For TiSi2 (Fddd), the pressure required to bring the volume per atom to 12.6 Å³, within 0.1 Å³, was established by a series of LDA calculations with CP2K. Runs can be performed only at the settings 0, 4, 8 and 12 GPa, and no intermediate values are accessible.

A value of 13.5 Å³ resulted from the initial run at 0 GPa. The value obtained so far was too high. Since pressure lowers the volume per atom, the search moved to 4 GPa, which gave 13.2 Å³. A straight line through the last two runs reaches the target at about 12.0 GPa. The nearest available setting, 12 GPa, gave 12.6 Å³. This is within the tolerance, and the search was therefore ended.

All runs described above are listed in the following table in the order in which they were performed.

| pressure (GPa) | volume per atom (Å³) |
|---|---|
| 0 | 13.5 |
| 4 | 13.2 |
| 12 | 12.6 |